Which biaxial strain in the (0001) plane gives LaAl2BiO6 (R32) a density of 7.51 g/cm³, within 0.02 g/cm³? Each run is an r2SCAN calculation in the unnamed plane-wave code. Runs are limited to -1, 0, +1 and +2 %.

Starting at 0 %, the result is 7.63 g/cm³.
The value so far is too high. Since stretching a crystal usually lowers its density, the next setting is +1 %, which gives 7.51 g/cm³.
This is within the tolerance, so the search ends.